Which of 13 films with (0001) faces has an electron affinity of 4.41 eV within 0.20 eV? To answer this, the electron affinity was calculated candidate by candidate using r2SCAN in VASP 6.6.1.

Values of the band gap from earlier calculations are collected below for all candidates.

| candidate | crystal structure | film | band gap (eV) |
|---|---|---|---|
| ZnSnO3(0001) | R-3 | 14.0 Å | 2.50 |
| La2O3(0001) | P-3m1 | 6.2 Å | 4.40 |
| MgTiO3(0001) | R-3 | 9.2 Å | 4.13 |
| Si2Ge2F(0001) | – | 13 Å, H-capped, F at the surface | 0.75 |
| Si2Ge2Br(0001) | – | 13 Å, H-capped, Br at the surface | 0.67 |
| Na3Sb(0001) | P6_3/mmc | 19.1 Å | 1.01 |
| Sn(0001) | P6_3/mmc | 7.5 Å, H-capped | 0.54 |
| Si3N4(0001) | P6_3/m | 7.3 Å | 2.37 |
| Na3Bi(0001) | P6_3/mmc | 9.6 Å | 0.56 |
| C(0001) | P6_3/mmc | 8.3 Å, H-capped | 3.11 |
| BaMo3Te3(0001) | P6_3/m | 4.6 Å | 1.13 |
| GeO2(0001) | P3_221 | 5.7 Å | 2.66 |
| MgSiO3(0001) | R-3 | 4.6 Å | 3.75 |

Among films with (0001) faces, a larger band gap has mostly gone with a smaller electron affinity in earlier results, and the selection was made accordingly.

First, La2O3(0001) was calculated. The result is 1.39 eV.

The value lies below the target. Si3N4(0001), whose band gap is smaller at 2.37 eV, was calculated next and gives 3.58 eV.

The result is too low. The next candidate, BaMo3Te3(0001), has a smaller band gap (1.13 eV) and gives 3.67 eV.

This is below the target, so a crystal with a smaller band gap was chosen next: Na3Bi(0001), whose band gap is 0.56 eV. It gives 2.36 eV.

The result for Na3Bi(0001) moved away from the target, contrary to the rule of thumb, so the band gap alone does not determine the outcome. The search was continued. To raise the result, a candidate with a smaller band gap was selected: Sn(0001), with 0.54 eV. It gives 4.27 eV.

With this result within the tolerance, the search is complete. It required five runs.